For Ga2O3 (C2/m), the task is to locate the biaxial strain in the (001) plane that gives a mean nearest-neighbour distance of 1.889 Å, with a tolerance of 0.001 Å. The runs are done with PBEsol in VASP 6.6.1. Runs exist for 0, +1.5, +3 and +4.5 % and for no other settings, so the question has to be answered on this grid.

Our first run is at 0 %. It gives 1.868 Å.
As stretching a crystal usually moves its atoms apart, and the present value is too low, the search moves towards +1.5 %. With this setting we obtain 1.874 Å.
Drawing a straight line through the last two results, we expect the target near +5.2 %. We run the closest available setting, +4.5 %, and obtain 1.889 Å.
Since this lies within the tolerance, no further runs are needed. In total the search took three runs.